Here 11 crystals that contain oxygen are searched for an effective electron mass of 1.520 mₑ, within 0.050 mₑ. PBEsol runs in VASP 6.6.1 take them one after another. The band gap of every candidate is known from earlier calculations and listed below.

\begin{tabular}{lr}
\hline
candidate & band gap (eV) \\
\hline
LaSb3O9 (C222\_1) & 1.6 \\
ScAlO3 (R3m) & 4.0 \\
Sc2SnPbO6 (R32) & 1.0 \\
Y7InO12 (Pm) & 2.9 \\
KAlSnO4 (P31c) & 2.7 \\
Li4GeO4 (P-1) & 4.0 \\
Na6AgAuO2 (Fm-3m) & 0.7 \\
SnSiO4 (P6\_3mc) & 3.0 \\
Sr2HfPbO6 (Fm-3m) & 2.6 \\
KNaBi8I2O12 (Immm) & 1.9 \\
Sr2ZrPbO6 (P4/mmm) & 0.8 \\
\hline
\end{tabular}

For crystals that contain oxygen, a larger band gap has mostly come with a larger effective electron mass in earlier results, and the choice uses this.

KAlSnO4 comes first, with an effective electron mass of 0.456 mₑ.

To bring the value up, the next candidate has a larger band gap: ScAlO3 (4.0 eV). It returns 1.504 mₑ.

The search ends here, after two runs. This crystal is the one sought.